**Dependence of the mean nearest-neighbour distance of CaF2 (fluorite) on the shear strain between [001] and [110]**

At what shear strain between [001] and [110] does the mean nearest-neighbour distance of CaF2 (fluorite) come to 2.339 Å, within 0.003 Å? To find out, calculations were run with r2SCAN in the unnamed code. Calculations are available only at the settings 0, +2.25, +4.5 and +6.75 %.

A first calculation at 0 % gives a value of 2.355 Å.

First run: extreme setting, value too high. Only the settings on one side remain, so +2.25 % comes next. Result: 2.337 Å.

This is close enough to the target of 2.339 Å, and the search stops.

Interpolation between the runs suggests that 2.339 Å is reached precisely at about +2.00 %.